Among 14 crystals that contain gallium, the task is to identify a crystal whose estimated Vickers hardness equals 11.9 GPa within 0.3 GPa. Each candidate in turn is calculated with PBEsol in VASP 6.6.1.

The following table collects the bulk modulus of every candidate, taken from earlier calculations.

<table>
<tr><th>candidate</th><th>structure</th><th>bulk modulus (GPa)</th></tr>
<tr><td>Ga5InSb6</td><td>P3m1</td><td>49.61</td></tr>
<tr><td>Ga3InSb3As</td><td>P3m1</td><td>50.54</td></tr>
<tr><td>Al7GaP8</td><td>Pm</td><td>86.65</td></tr>
<tr><td>AlGa2BP2N2</td><td>Pm</td><td>135.08</td></tr>
<tr><td>Ga2In3As2P3</td><td>R3m</td><td>66.32</td></tr>
<tr><td>Ga3InSbAs3</td><td>Cm</td><td>59.53</td></tr>
<tr><td>Ga2In2Sb3P</td><td>Amm2</td><td>50.82</td></tr>
<tr><td>GaAl3As4</td><td>Pm</td><td>71.69</td></tr>
<tr><td>GaIn5Sb6</td><td>P3m1</td><td>43.16</td></tr>
<tr><td>Ga4SbN3</td><td>P-43m</td><td>118.32</td></tr>
<tr><td>GaB3As4</td><td>P-43m</td><td>115.17</td></tr>
<tr><td>AlGa2InAs4</td><td>P-42m</td><td>66.01</td></tr>
<tr><td>GaIn2As2P</td><td>I-4m2</td><td>62.64</td></tr>
<tr><td>AlGaInAs3</td><td>Cm</td><td>65.36</td></tr>
</table>

Earlier results suggest a useful rule for crystals that contain gallium: where the bulk modulus is higher, the estimated Vickers hardness is mostly higher as well. The search followed this rule in choosing candidates.

For GaIn5Sb6, the first candidate, the estimated Vickers hardness is 3.1 GPa. With the result too low, AlGa2BP2N2 is chosen next for its higher bulk modulus of 135.08 GPa. It gives 11.9 GPa. This crystal is therefore the one that was sought, found after two runs.